# Setting the minimum direct gap of CsPbF3 (cubic perovskite) by means of biaxial strain in the (001) plane

At which biaxial strain in the (001) plane does the minimum direct gap of CsPbF3 (cubic perovskite) come to 2.78 eV, within 0.01 eV? The search answers this with PBE calculations in FLEUR MaX-R8.1. Calculations are available only at -1.5, -0.75, 0, +0.75 and +1.5 %.

A first calculation at 0 % yields 2.95 eV. The target is lower than this. To learn which way to go, a second run is made at -1.5 %. It yields 2.78 eV. The target of 2.78 eV is reached within the tolerance. The search ends after two runs.